Our aim was to locate the share of Zn replaced by Mg at which ZnS (zinc blende) has a density of 3.26 g/cm³, allowing a deviation of 0.10 g/cm³, and we did this through a series of PBE calculations in ABINIT. Only the settings 0, 25, 50, 75 and 100 % were available for runs, and no values between them have been computed.

The search opened with a run at 0 %, which gave 4.02 g/cm³. Since the first result was too high and had come from a setting at the edge of the range, every remaining candidate lay on a single side of it. The search moved to 25 %, and this run gave 3.47 g/cm³. That step was in the right direction but fell short, and going on to 75 % gave 2.47 g/cm³. The target therefore lies between the results at 25 % and 75 %, so we ran next at 50 %, which lies between them, and obtained 2.95 g/cm³. With the neighbouring settings 25 % and 50 % bracketing the target of 3.26 g/cm³ but neither result within the tolerance, the search concluded without success. Of the two, 25 % came nearest, at 3.47 g/cm³. Linear interpolation between them gives an estimate of about 35 %.